The question here is what strain along [0001] under uniaxial stress brings the volume per atom of Na2SrSnO4 (P-6m2) to 16.585 Å³, to within 0.020 Å³. Calculations with PBE in GPAW answer it. The settings we could run are -1.6, -0.8, 0, +0.8 and +1.6 %. Nothing in between was computed.

The first calculation, at 0 %, gives 16.494 Å³. Stretching a crystal usually gives it more volume. Given that the value is too low, +1.6 % is the sensible next setting, and it gives 16.669 Å³. Drawing a straight line through the last two results puts the target near +0.83 %. I ran the nearest setting, +0.8 %, and got 16.581 Å³. That meets the target of 16.585 Å³ within the tolerance. The search is finished.